Our aim is a crystal with an effective hole mass of 0.58 mₑ, within 0.03 mₑ, among 9 crystals of four elements. We calculate candidates one after the other with vdW-DF-C09 in SIESTA.

The candidates and their band gaps, known from earlier calculations, appear in the table.

```
candidate,structure,band gap (eV)
ScAlIn2O6,R3,2.48
HfCdMoO6,P312,2.03
Mg4SnTeSe4,R3m,0.63
Ge2Sb2Te4S,R3m,0.32
Al2Cu2SeS3,C2,1.76
Ge2Bi2Te4S,R3m,0.41
Ba2SrTi3O9,Cm,1.99
ZrTi2Pb3O9,Pmm2,2.16
Ge2As2Te4S,R3m,0.31
```

For crystals of four elements, earlier results show that the effective hole mass mostly rises with the band gap, with a larger band gap giving a larger effective hole mass. This steers the search. We start with Ge2As2Te4S, which gives 0.23 mₑ. Too low. We therefore turn to Mg4SnTeSe4, whose band gap is larger at 0.63 eV, and obtain 0.63 mₑ. By linear estimate from the last two results, the target lies near a band gap of 0.59 eV. The closest remaining candidate, Ge2Bi2Te4S at 0.41 eV, gives 0.73 mₑ. This time the rule of thumb fails: Ge2Bi2Te4S moves the result away from the target. We keep in mind that band gap is not all that counts and go on. To bring the value down, we take Ge2Sb2Te4S, a crystal with a smaller band gap of 0.32 eV. The result is 0.56 mₑ. The result identifies this crystal as the one sought, which completes the search.